Finding the biaxial strain in the (001) plane that gives P3N5 (Imm2) a chosen volume per atom

For P3N5 (Imm2), the volume per atom should reach 8.7 Å³, give or take 0.1 Å³. The setting varied is the biaxial strain in the (001) plane, and each run uses rSCAN in VASP. Runs are available only at the following settings: -3.6, -2.4, -1.2 and 0 %.

The first run, at 0 %, gives 9.3 Å³.

Going to -2.4 % is the natural next step, because the value is too high and stretching a crystal usually gives it more volume. The run at -2.4 % gives 8.9 Å³.

The last two runs, joined by a straight line, give an estimate of about -3.6 %. The next run therefore goes to -3.6 %, the nearest available setting, giving 8.7 Å³.

This is close enough to 8.7 Å³, so no further runs are needed.